# Search for the biaxial strain in the (0001) plane that gives WS2 (P6_3/mmc) a target phonon-limited hole mobility at 300 K normal to the strained plane

The biaxial strain in the (0001) plane is to be found at which WS2 (P6_3/mmc) has a phonon-limited hole mobility at 300 K normal to the strained plane of 550 cm²/(V s), within 8 cm²/(V s). Calculations are done with r2SCAN+D3(BJ) in VASP 6.6.1. For the mobility, the bands were fitted to HSE06 in VASP, and the electron–phonon couplings come from a GGA in Quantum ESPRESSO. Calculations are possible at -0.75, 0, +0.75 and +1.5 % and at no other setting.

The first run is made at 0 %. Result: 609 cm²/(V s).
Too high. Since one run does not show which way to go, +0.75 % is tried next and gives 649 cm²/(V s).
A linear estimate from the last two runs puts the target near -1.11 %. The closest setting available is -0.75 %, which gives 555 cm²/(V s).
This is close enough to the target. The search was completed in three runs.